**Dependence of the volume per atom of Na3Sb (P6_3/mmc) on uniaxial strain along x**

The question is at which uniaxial strain along x the volume per atom of Na3Sb (P6_3/mmc) reaches 29.73 Å³, within 0.04 Å³. Calculations with PBEsol in the unnamed code answer it. Calculations are available only at 0, +0.75, +1.5, +2.25 and +3 %, so the answer must be chosen from these settings.

A first calculation at 0 % yields 28.88 Å³.
Because stretching a crystal usually gives it more volume, a value that is too low calls for a move to +1.5 %. That setting gives 29.31 Å³.
A linear estimate places the target at about +2.97 %. At +3 %, the nearest available setting, the result is 29.74 Å³.
With this result inside the tolerance, the search stops.